Which of 14 films that contain carbon has an ionisation energy of 3.89 eV within 0.10 eV? Ionisation energy is calculated one candidate at a time with PBEsol in GPAW 26.7.0.

The mean nearest-neighbour distance of the candidates, from earlier calculations:

<table>
<tr><th>candidate</th><th>crystal structure</th><th>film</th><th>mean nearest-neighbour distance (Å)</th></tr>
<tr><td>Ti2C(001)</td><td>Fd-3m</td><td>4.3 Å</td><td>2.0790</td></tr>
<tr><td>SiC2(11-20)</td><td>P-3m1</td><td>4.4 Å</td><td>1.5702</td></tr>
<tr><td>PbCO3(010)</td><td>Pnma</td><td>10.3 Å</td><td>1.5269</td></tr>
<tr><td>Si4Ge2SnC3(11-20)</td><td>P3m1</td><td>3.5 Å</td><td>1.9324</td></tr>
<tr><td>Ga2InTl3C3(10-10)</td><td>P-62m</td><td>5.3 Å</td><td>2.2555</td></tr>
<tr><td>CO2(0001)</td><td>–</td><td>8 Å, O at the surface</td><td>1.3317</td></tr>
<tr><td>Al6SeC3S2(10-10)</td><td>P31m</td><td>15.5 Å</td><td>2.0260</td></tr>
<tr><td>KC(100)</td><td>Immm</td><td>7.0 Å</td><td>2.0872</td></tr>
<tr><td>Ge5C(11-20)</td><td>P3m1</td><td>7.5 Å</td><td>2.2160</td></tr>
<tr><td>CsCNO(100)</td><td>Pnma</td><td>3.9 Å</td><td>1.6421</td></tr>
<tr><td>Si2C(110)</td><td>Imma</td><td>5.1 Å</td><td>1.8179</td></tr>
<tr><td>Al2TeC(11-20)</td><td>R3m</td><td>3.6 Å</td><td>2.0635</td></tr>
<tr><td>Si2GeC(11-20)</td><td>P6_3mc</td><td>6.9 Å</td><td>1.9969</td></tr>
<tr><td>KCSN(010)</td><td>Pbcm</td><td>16.4 Å</td><td>1.7180</td></tr>
</table>

The search is guided by earlier results for films that contain carbon: where the mean nearest-neighbour distance is larger, the ionisation energy is mostly lower. Starting with Si2GeC(11-20): ionisation energy 4.57 eV. The value is above the target, so the next candidate has a larger mean nearest-neighbour distance. This is KC(100) (2.0872 Å), which gives 3.86 eV. Close enough to 3.89 eV, so this is the crystal sought.